The task is to find the biaxial strain in the (0001) plane at which W4Se7S (P3m1) has an effective electron mass of 0.463 mₑ, within 0.003 mₑ. Each trial is a rev-vdW-DF2 calculation in VASP 6.6.1. The settings at which a run can be made are 0, +0.8, +1.6 and +2.4 %, and none besides.

At 0 % the calculation gives 0.553 mₑ. The opening run, at an extreme setting, gave too high a value. That leaves settings on a single side. Next is +0.8 %, with a result of 0.484 mₑ. We moved in the right direction but fell short, and the next run is therefore at +1.6 %. It yields 0.471 mₑ. A straight line through the last two runs reaches the target at about +2.09 %. The nearest available setting is +2.4 %, which gives 0.463 mₑ. This meets the target of 0.463 mₑ within the tolerance, and the search ends after four runs.